Calculations with PBEsol in GPAW are used to find which of 9 crystals of three elements has a formation energy of -2.2364 eV/atom, within 0.0900 eV/atom. They are made for one candidate at a time. The following table lists the known mean atomic mass of every candidate.

\begin{tabular}{lrr}
\hline
candidate & structure & mean atomic mass (u) \\
\hline
Ga3InSb4 & P3m1 & 101.38 \\
YCoIr4 & Cmmm & 152.79 \\
SnBi2Se4 & I-4m2 & 121.79 \\
VPO5 & P4/n & 23.13 \\
Si3GeSn2 & I-4m2 & 65.72 \\
AlGa3Ru2 & C2 & 73.05 \\
TaMoC2 & Imm2 & 75.23 \\
HfVO4 & P-42\_1m & 48.90 \\
TiNiSi & Pnma & 44.88 \\
\hline
\end{tabular}

In earlier results for crystals of three elements, the crystals whose mean atomic mass is higher mostly have a formation energy that is higher. This trend guides the choice.

First we calculate Ga3InSb4, which gives -0.0979 eV/atom. This is too high, so the next candidate should have a lower mean atomic mass: VPO5, with a mean atomic mass of 23.13 u. It gives -2.2335 eV/atom. The result meets the target of -2.2364 eV/atom within the tolerance, and this crystal is the one sought.